This section looks for a crystal among 9 crystals with the cubic perovskite structure whose electronic permittivity is 2.648, within 0.200. Candidates are calculated one after another with PBEsol in VASP 6.6.1.

The table below lists the minimum direct gap of each candidate, taken from earlier calculations.

```json
[
  {"candidate": "NaZnF3", "minimum direct gap (eV)": 5.3},
  {"candidate": "CaSnO3", "minimum direct gap (eV)": 2.7},
  {"candidate": "CaHfO3", "minimum direct gap (eV)": 3.9},
  {"candidate": "HfPbO3", "minimum direct gap (eV)": 2.4},
  {"candidate": "CaZrO3", "minimum direct gap (eV)": 3.6},
  {"candidate": "PbTiO3", "minimum direct gap (eV)": 1.6},
  {"candidate": "SiPbO3", "minimum direct gap (eV)": 3.1},
  {"candidate": "CaTiO3", "minimum direct gap (eV)": 2.3},
  {"candidate": "KTaO3", "minimum direct gap (eV)": 2.7}
]
```

Earlier results for crystals with the cubic perovskite structure show that those with a larger minimum direct gap mostly have a lower electronic permittivity. This guides the choice of candidates.

First in line is CaTiO3, with an electronic permittivity of 6.315. With the result too high, NaZnF3 follows, having a larger minimum direct gap of 5.3 eV. It gives 2.250. Too low. The search turns to CaHfO3, whose minimum direct gap of 3.9 eV is smaller, and finds 4.477. No crystal was found. The search rule, together with the values computed so far, places the wanted minimum direct gap between 3.9 eV and 5.3 eV. None of the candidates not yet computed lies in this window. For reference, the nearest result was that of NaZnF3: 2.250.